Target: a density of states near the Fermi level of 1.03 states/eV per atom for Co2Ge (P6_3/mmc), give or take 0.01 states/eV per atom. The setting to find is the pressure. Calculations are done with PBEsol in VASP. The available settings are 0, 5, 10 and 20 GPa. There are no runs at any other setting.

At 0 GPa, the result is 1.06 states/eV per atom. We started at one end of the settings and landed too high. So the search continues on the only side left, with 5 GPa, giving 1.03 states/eV per atom. Inside the tolerance. The search finishes after two runs.